# Search over biaxial strain in the (001) plane for a target strain normal to the plane in WMo3Te8 (Pm)

For WMo3Te8 (Pm), the biaxial strain in the (001) plane was sought at which the strain normal to the plane equals 1.25 % to within 0.20 %, using GPAW with PBE+D3(BJ). Runs can be carried out at -2, -1, +1 and +2 % and at no other settings.

The first run, at −2 %, gave 3.16 %. Because a crystal that is stretched in a plane usually gets thinner across it, a result that is too high indicates on which side the next setting lies. −1 % was therefore run, giving 1.23 %. The target of 1.25 % is thereby met within the tolerance, and the search was stopped. If exactly 1.25 % is required, interpolation between the runs gives a setting of about −1.01 %.